How I picked one of the films that contain copper for its electron affinity

Here the goal is an electron affinity of 2.15 eV, to within 0.06 eV, among 12 films that contain copper. I did the calculations one by one with HSE06 in VASP 6.6.1. I took the crystal structures from an earlier relaxation with r2SCAN and did not relax them again.

The table below lists the band gap of every candidate, as known from earlier calculations.

\begin{tabular}{lrrr}
\hline
candidate & crystal structure & film & band gap (eV) \\
\hline
CuBiSeO(100) & P4/nmm & 9.7 Å & 0.709 \\
ZnCu2GeSe2S2(110) & Pmn2\_1 & 10.0 Å & 2.112 \\
InCd2CuS4(100) & I-42m & 11.3 Å & 1.895 \\
Cu2O(311) & Pn-3m & 6.4 Å & 1.839 \\
SrCuSb(11-20) & P6\_3/mmc & 4.5 Å & 1.732 \\
CuI(110) & zinc blende & 6.3 Å & 2.108 \\
LaCuSeO(100) & P4/nmm & 4.0 Å & 2.082 \\
NaCuSe(100) & P4/nmm & 10.1 Å & 1.112 \\
CuInS2(110) & I-42d & 3.9 Å & 2.461 \\
Cu2S(001) & P4\_32\_12 & 5.2 Å & 2.243 \\
CuBr(110) & zinc blende & 4.0 Å & 2.982 \\
LaCuO2(11-20) & R-3m & 3.8 Å & 3.628 \\
\hline
\end{tabular}

Earlier results for films that contain copper suggest that the electron affinity is mostly smaller when the band gap is larger. That guided my choice.

The first run, on Cu2S(001), gives 3.05 eV.

Since the value is too high, the next choice is CuBr(110), whose band gap is larger at 2.982 eV. The result is 2.75 eV.

This is too high, so a crystal with a larger band gap is next: LaCuO2(11-20), with 3.628 eV. It gives 1.42 eV.

So the search ends without a result this time. Given what I've computed and the rule I followed, a band gap between 2.982 eV and 3.628 eV is what I'd need, but there's no untried candidate left in that range. The value that came closest was that of CuBr(110), 2.75 eV, and that was after three runs.